To find the share of As replaced by P at which Ga7Sb3As4 (R3) has a transverse speed of sound of 2.525 km/s (within 0.009 km/s), I ran a series of PET-OMAD-S calculations with UPET. Only 0, 25, 50, 75 and 100 % are available as settings for the runs.

A first calculation at 100 % comes out at 2.731 km/s.
The first run used the setting at the very end of the range, and its result was too high, so the search continued with the settings on the only side left, beginning with 50 %. It gave 2.591 km/s.
From a straight line through the last two runs, the target should be met at around 26 %. The closest setting is 25 %, and it gives 2.544 km/s.
The last step went the right way but not far enough, so the next run is further on at 0 %, giving 2.498 km/s.
Both 0 % and 25 % were run, and the target of 2.525 km/s sits between their results, but neither is close enough to count. Of the two, 25 % is closer at 2.544 km/s. Drawing a straight line between the two results gives an estimate of about 15 %.

For reference, here are all the runs described above, in the order I made them:

```
share replaced (%)	transverse speed of sound (km/s)
100	2.731
50	2.591
25	2.544
0	2.498
```